Looking through crystals of four elements for the target minimum direct gap

Goal: find which of 11 crystals of four elements has a minimum direct gap of 2.11 eV, within 0.20 eV. We calculate the minimum direct gap one candidate at a time with HSE03 in VASP. Before these calculations, another method, PBE, relaxes the crystal structures.

The mean atomic mass is already known for every candidate:

| candidate | structure | mean atomic mass (u) |
|---|---|---|
| La2ScInO6 | P4/mmm | 53 |
| Mg2Cd2SeS3 | Cmmm | 56 |
| ScAlGa2O6 | R3 | 31 |
| TiPbSO2 | Amm2 | 64 |
| Ge3SnSe2S2 | Imm2 | 70 |
| Ba2TiPbO6 | Fm-3m | 63 |
| Li3AgBrCl3 | I4mm | 39 |
| MgGa2SiO6 | P-6m2 | 29 |
| NaLiCl2O8 | Amm2 | 19 |
| AlInSbAs | R3m | 85 |
| ZrSnPb2O6 | Amm2 | 72 |

Earlier results for crystals of four elements show that those with a higher mean atomic mass mostly have a smaller minimum direct gap. This guides the choice of candidates.

1. Li3AgBrCl3 goes first, with a minimum direct gap of 4.55 eV.
2. Too high. We pick Ba2TiPbO6 with a higher mean atomic mass of 63 u and obtain 2.39 eV.
3. From the last two results, a straight line places the target at a mean atomic mass of about 66 u. TiPbSO2, with 64 u, lies closest and yields 1.98 eV.

That settles it. This crystal is the one sought, found after three runs.